The aim is to find, by calculation with PBEsol in VASP, the pressure for which the volume per atom of Al2O3 (R-3c) equals 8.28 Å³ within 0.02 Å³. Calculations are available at 0, 3, 6, 9 and 12 GPa and at no other settings.

Starting at 0 GPa gives a value of 8.56 Å³. With the current result too high, the next step follows from the fact that pressure lowers the volume per atom. That step is 3 GPa, and its value is 8.46 Å³. A linear estimate from the last two results puts the target near 8.4 GPa. The closest setting that can be used is 9 GPa, where the result is 8.28 Å³. Here the result agrees with the target of 8.28 Å³ to within the tolerance, and the search closes after three runs.

Each of the runs discussed so far appears in the table that follows, arranged in order of execution.

| pressure (GPa) | volume per atom (Å³) |
|---|---|
| 0 | 8.56 |
| 3 | 8.46 |
| 9 | 8.28 |